My goal was to find, among 12 sheets that contain cobalt, one whose work function comes to 4.23 eV within 0.07 eV. I ran rev-vdW-DF2 calculations in VASP for one candidate at a time. I already had the mean nearest-neighbour distance of every candidate from previous calculations, listed below.

```
candidate                   form  mean nearest-neighbour distance (Å)
CoC2S2N2            single layer                                1.406
CoSb2Te4                2 layers                                2.841
FeCoP2S6                2 layers                                2.111
CoBi2Se4            single layer                                2.701
CoNiI4                  2 layers                                2.657
CoSnCl6             single layer                                2.420
CoPS3               single layer                                2.151
CoI2O8                  2 layers                                1.828
CoMoSe2S2           single layer                                2.342
CoNiBr4             single layer                                2.536
CoTe2                   2 layers                                2.535
CoI2       turned 180°, I over I                                2.647
```

Earlier results for sheets that contain cobalt show that those with a larger mean nearest-neighbour distance mostly have a smaller work function, so I used that to guide my choice.

1. I began with CoPS3 and found a work function of 4.93 eV.
2. That was too high. I tried CoSnCl6 next, with a mean nearest-neighbour distance of 2.420 Å, which is larger, and found 6.52 eV.
3. The result for CoSnCl6 moved away from the target, against the rule of thumb, so the mean nearest-neighbour distance clearly isn't all that counts. I carried on with the search. To bring the value down, CoSb2Te4 is taken next, since its mean nearest-neighbour distance is larger (2.841 Å). The result is 4.22 eV.

CoSb2Te4 meets the target with 4.22 eV. It took three runs.